Biaxial strain in the (0001) plane required for a target minimum direct gap in AlGaO3 (R3)

To find at which biaxial strain in the (0001) plane the minimum direct gap of AlGaO3 (R3) comes to 5.6 eV, within 0.1 eV, we ran calculations with HSE06@PBE in GPAW. Before these calculations, the structures were relaxed with PBEsol. The available settings are limited to 0, +1, +2 and +3 %, and no runs are possible between or beyond them.

At 0 %, the first calculation gives 5.8 eV. The starting setting sat at the edge of what is available, and the value it produced is too high. That leaves only settings on one side. Running +2 % next gives 5.3 eV. A straight line through the last two runs reaches the target at about +0.8 %. The nearest available setting is +1 %, which gives 5.6 eV. That is within the accepted range of the target, so the search finishes here.